**Tuning the density of Si4GeC3 (P-43m) by biaxial strain in the (001) plane**

Using UPET 0.3.1 with PET-MAD-S 1.6, we searched for the biaxial strain in the (001) plane that brought the density of Si4GeC3 (P-43m) to 3.677 g/cm³, within a tolerance of 0.008 g/cm³. Only the settings -1.6, -0.8, 0, +0.8 and +1.6 % were available for the calculations.

We started at 0 % and obtained 3.659 g/cm³. The next step followed from the fact that stretching a crystal usually lowers its density. Given that the value so far was too low, -1.6 % was evaluated and produced 3.739 g/cm³. Because the target lay between the results at -1.6 % and 0 %, the search continued at -0.8 %, which gave 3.699 g/cm³. Although the target of 3.677 g/cm³ lay between the results for the neighbouring settings -0.8 % and 0 %, neither was within the tolerance, and the search therefore found no suitable setting. The best result was 3.659 g/cm³, for 0 %. Interpolating linearly between the two gave an estimate of about -0.36 %.